Biaxial strain in the (100) plane needed for the target volume per atom of Zr2HfTiO8 (I-42m)

We look for the biaxial strain in the (100) plane at which Zr2HfTiO8 (I-42m) has a volume per atom of 10.90 Å³, within 0.02 Å³. All runs use PET-OMAD-S+D3(BJ) in UPET. Calculations can be run at 0, +1, +2 and +3 % and at no other settings.

The first result, at 0 %, is 10.62 Å³. So far the result is too low, and stretching a crystal usually gives it more volume. The search therefore moves to +1 %, giving 10.77 Å³. A straight line through the last two runs reaches the target at about +1.9 %. The nearest available setting, +2 %, gives 10.91 Å³. The target, 10.90 Å³, is met within tolerance. Search complete.

Summary of all runs so far, in the order they were made:

| strain (%) | volume per atom (Å³) |
|---|---|
| 0 | 10.62 |
| 1 | 10.77 |
| 2 | 10.91 |